The target is a minimum direct gap of 0.464 eV, with a tolerance of 0.090 eV. The candidates are 15 crystals of space group P3m1. The minimum direct gap comes from r2SCAN calculations in GPAW 26.7.0, one crystal at a time. All calculations start from structures that had been relaxed with PBEsol.

For all candidates, the mean atomic mass is known in advance. It is listed here.

| candidate | mean atomic mass (u) |
|---|---|
| Cd5HgTe4Se2 | 119 |
| Mg6TeSe3S2 | 48 |
| Zn3CdSeS3 | 60 |
| Zn3HgSeS3 | 71 |
| Al5InSb6 | 82 |
| GaIn2P3 | 65 |
| AlB3P2N2 | 19 |
| ScAlP2 | 33 |
| AlTlAsP | 84 |
| Al2GaAs2P | 51 |
| Mg3Zn2CdS6 | 42 |
| Ga3InAsP3 | 61 |
| Si5PbC6 | 35 |
| ScAl2N3 | 23 |
| Cd2PI | 96 |

Earlier data on crystals of space group P3m1 link the mean atomic mass to the minimum direct gap. A higher mean atomic mass there mostly means a smaller minimum direct gap. This directs the search. Ga3InAsP3 is calculated first. It gives 1.086 eV. Above the target. The search turns to Al5InSb6, whose mean atomic mass is 82 u, a higher value. Its result is 1.242 eV. Al5InSb6 did not behave as the rule of thumb expects. Its result went further from the target. So the mean atomic mass alone does not decide. Since the result exceeds the target, the next candidate is Cd2PI, with a higher mean atomic mass of 96 u. Its result is 0.453 eV. The search ends with this crystal, after three runs. Its result is within the tolerance.